There are 10 candidates, all of them crystals of space group I-4. We want one with a minimum direct gap of 2.11 eV, accurate to 0.10 eV. The calculations use r2SCAN, run in GPAW 26.7.0. The crystal structures were relaxed beforehand with PBEsol.

We already have the mean atomic mass for each crystal. It is shown in the table.

| candidate | mean atomic mass (u) |
|---|---|
| CaGaInTe4 | 105.0 |
| ScAl2GaN4 | 28.1 |
| NaLiGa2Te4 | 85.0 |
| AlGaAg2S4 | 55.1 |
| MgAg2SnS4 | 60.9 |
| Li2GePbSe4 | 76.2 |
| Li2GePbTe4 | 100.5 |
| Li2GePbS4 | 52.7 |
| Ga4InAs5 | 76.8 |
| Si5GeN8 | 23.2 |

We can use a trend found in earlier results for crystals of space group I-4. In these crystals, the minimum direct gap is mostly smaller where the mean atomic mass is higher. That guides our choice. First we take Li2GePbSe4. Its minimum direct gap is 1.44 eV. The result falls short of the target. The next candidate should have a lower mean atomic mass. We take MgAg2SnS4, whose mean atomic mass is 60.9 u, and obtain 1.15 eV. The rule of thumb fails for MgAg2SnS4. Its result lies further from the target. The mean atomic mass is only a rough guide, and we continue. We are below the target. We therefore move to a lower mean atomic mass. The candidate ScAl2GaN4 has 28.1 u and gives 3.93 eV. A linear estimate from the last two results suggests a mean atomic mass of about 49.6 u. Among those left, Li2GePbS4 is nearest, at 52.7 u. Its result is 2.02 eV. The tolerance is met. We have found the crystal after four runs.